To find the strain along [0001] under uniaxial stress at which ZnO (wurtzite) has a maximum zone-centre phonon frequency without LO shift of 505.2 cm⁻¹ (within 0.4 cm⁻¹), I ran a series of PBE calculations in VASP. No settings other than -2, -1, 0, +1 and +2 % can be used for the runs.

At 0 %, the calculation gives 510.9 cm⁻¹. Too high, but with only one run the direction is unknown. A run at −2 % gave 514.0 cm⁻¹.

Reversing the direction, the calculation at +1 % yielded 508.4 cm⁻¹. A straight line through the last two runs reaches the target at about +2.7 %. The nearest available setting is +2 %, which gave 505.5 cm⁻¹. This meets the target within the tolerance. The search is complete after four runs.